Which of 9 crystals of space group P4/mcc has a formation energy of -0.63 eV/atom, within 0.10 eV/atom? The formation energy is calculated for one candidate at a time with PBEsol in Quantum ESPRESSO.

For all candidates the mean atomic mass is available in advance:

| candidate | mean atomic mass (u) |
|---|---|
| Sr2RuSnO6 | 49.1 |
| Sr2GaSbO6 | 46.3 |
| Sr2TiSnO6 | 43.8 |
| Sr2ZrHfO6 | 54.1 |
| Hf4NiP | 133.9 |
| Sr2HfTiO6 | 49.8 |
| TaTe4 | 138.3 |
| La2ScAlO6 | 44.6 |
| Nb4NiSi | 76.4 |

For crystals of space group P4/mcc, earlier calculations indicate that the formation energy is mostly higher where the mean atomic mass is higher. The selection of candidates follows this trend.

The first candidate is La2ScAlO6, with a formation energy of -3.48 eV/atom. The result falls short of the target. The next candidate is therefore Hf4NiP, whose mean atomic mass is higher at 133.9 u, and it yields -0.69 eV/atom. That result is within the tolerance, and this crystal is therefore the one sought.